The aim is to find the thickness of a film with (0001) faces at which the surface energy of Ti3Se4 (P6_3/m) equals 0.417 J/m² to within 0.020 J/m². Calculations were performed with PBE in CP2K. Within this data set, the setting takes the values 3.6, 5.3, 7.1 and 8.9 Å only.

At 8.9 Å, the first calculation yields 0.763 J/m².
A value that is too high at the very end of the range leaves only the settings on one side to be tried, and the search accordingly moved to 7.1 Å, where the result was 0.737 J/m².
Moving on in the same direction to 3.6 Å gives 0.411 J/m².
The deviation from the target of 0.417 J/m² is within the tolerance, and the search ends after three runs.

The runs are collected below in the order in which they were made.

| thickness (Å) | surface energy (J/m²) |
|---|---|
| 8.9 | 0.763 |
| 7.1 | 0.737 |
| 3.6 | 0.411 |